The problem is to find the biaxial strain in its plane at which the film height of HfSn2S6 (single layer) reaches 2.867 Å, within 0.007 Å. Calculations with PBEsol in Quantum ESPRESSO 7.5 are used to answer it. The admissible settings for a run are 0, +1.2, +2.4 and +4.8 %. No other values can be treated.

At 0 %, the initial run gives 2.956 Å. The first run was made at the extreme setting, and the value obtained is too high. Only settings on one side remain, so +2.4 % is taken next. It gives 2.872 Å. The result therefore meets the target within the tolerance. In total, two runs were needed.